At which pressure does the lattice parameter a of NbAlO4 (P-4m2) reach 3.3671 Å? We allow a tolerance of 0.0020 Å and find the answer with optB88-vdW calculations in VASP. To answer this, we work with a short list of settings: 0, 2, 4, 6 and 8 GPa. No other settings can be used for the runs.

The search starts at 4 GPa, where the result is 3.3822 Å.

The value so far is too high. We know that pressure usually shortens the lattice parameters, so the next setting should lie on the side this points to. We try 6 GPa, which gives 3.3744 Å.

A straight line through the last two runs reaches the target at about 7.9 GPa. The nearest setting available is 8 GPa, and it gives 3.3669 Å.

This is close enough to the target of 3.3671 Å, so the search ends after three runs.